**Searching among crystals of three elements for a given formation energy**

To find a formation energy of −1.245 eV/atom, within 0.050 eV/atom, among 10 crystals of three elements, we calculate the formation energy of single candidates in turn, with PBEsol in Quantum ESPRESSO 7.5.

Each candidate's mean atomic mass is already available. The table below collects these values.

| candidate | structure | mean atomic mass (u) |
|---|---|---|
| Ga2InN3 | I-4m2 | 49.38 |
| Ge2SnC | P-4m2 | 69.00 |
| Li2VSe2 | P-4m2 | 44.55 |
| Ga3PN2 | I-4m2 | 44.69 |
| AlIn3P4 | P-4m2 | 61.92 |
| Nb2Co3Ru3 | P-4m2 | 83.23 |
| ZrSi2N4 | P2_1/m | 29.06 |
| YScO3 | C2/m | 36.37 |
| Hf2Ru3N5 | I4/mmm | 73.02 |
| MnFeAu2 | Pmmm | 126.18 |

Among crystals of three elements, a higher mean atomic mass has mostly gone together with a higher formation energy in earlier results, and this guides our choice.

We begin with Ge2SnC, for which the calculation gives 0.684 eV/atom. Since we are above the target, we choose a crystal with a lower mean atomic mass. ZrSi2N4, at 29.06 u, gives −1.233 eV/atom. This value is within the tolerance, so this crystal is the one we wanted.